At what share of Al replaced by In does Al2O3 (R-3c) reach a lattice parameter c of 13.3392 Å, within 0.0060 Å? Calculations with PBEsol in VASP can answer that, as follows. The set of settings is fixed at 0, 25, 50, 75 and 100 %, and runs outside that set are not possible.

At 75 % the result is 14.0681 Å.

This is too high. One run does not show which direction to move in, so the second run is at 50 %, giving 13.3371 Å. That is within the tolerance, so 50 % is the answer, with a value of 13.3371 Å. The search took two runs.